At what shear strain between [001] and [010] does Ti4Si7Ge (C2) reach a mean nearest-neighbour distance of 2.557 Å, within 0.001 Å? I worked it out with SevenNet-0 calculations in SevenNet. The only settings I can do runs at are 0, +1.2, +2.4 and +3.6 %.

First I tried +3.6 %. That gives 2.548 Å. A run at one limit of the range gave a value that is too low. The search can only move inward from there. Next comes +1.2 %, with a result of 2.554 Å. From a linear estimate on the last two runs, the target should be at about 0.0 %. I went with 0 %, the nearest option, and it gives 2.557 Å. That is within the tolerance, so I stopped there.